Calculations with PBE+D4 in CP2K were used to locate the strain along [0001] under uniaxial stress at which the volume per atom of Al2O3 (R3m) came to 8.96 Å³, within 0.01 Å³. Only the settings -2.4, -1.2, 0, +1.2 and +2.4 % were available for the calculations.

The first run, at 0 %, gave 9.10 Å³. The result was too high, so the next setting was taken on the side indicated by the relation that stretching a crystal usually gives it more volume. −1.2 % was then calculated, giving 9.02 Å³. Drawing a straight line through the last two points gave an estimate of about −2.1 %. The nearest available setting was −2.4 %, which gave 8.96 Å³. This value fell within the tolerance, so the search was concluded after three runs.